# Searching among crystals that contain calcium for a crystal with a chosen bulk modulus

Target for this search: a bulk modulus of 46 GPa, within 4 GPa, among 10 crystals that contain calcium. Candidates are calculated in turn with SevenNet-0+D3(BJ) in SevenNet. Earlier calculations already provide mean nearest-neighbour distance for all candidates, summarised in this table.

| candidate | mean nearest-neighbour distance (Å) |
|---|---|
| CaWS4 (I4_1/a) | 2.3254 |
| ThCaBr6 (Pmma) | 2.9694 |
| CaInAs (P3m1) | 2.8322 |
| BaCaW2S8 (I-4) | 2.3419 |
| CaZnCl4 (P2/m) | 2.5104 |
| ThCa2HfBr12 (Pmm2) | 2.8726 |
| CaLa2ZrO6 (P2_1/c) | 2.1673 |
| Ca12Bi2Sb3PO3 (Fmm2) | 2.6247 |
| CaHfTiPbO6 (Pm) | 2.0313 |
| Ca2NF (P-3m1) | 2.4367 |

Guiding the choice is a rule from earlier results for crystals that contain calcium: as mean nearest-neighbour distance rises, bulk modulus mostly falls.

1. For the first candidate, ThCa2HfBr12, the bulk modulus comes out at 24 GPa.
2. Since the result is too low, Ca12Bi2Sb3PO3 is chosen next for its smaller mean nearest-neighbour distance of 2.6247 Å, and it gives 48 GPa.

Here the result is within the tolerance around the target 46 GPa, so this is the crystal sought.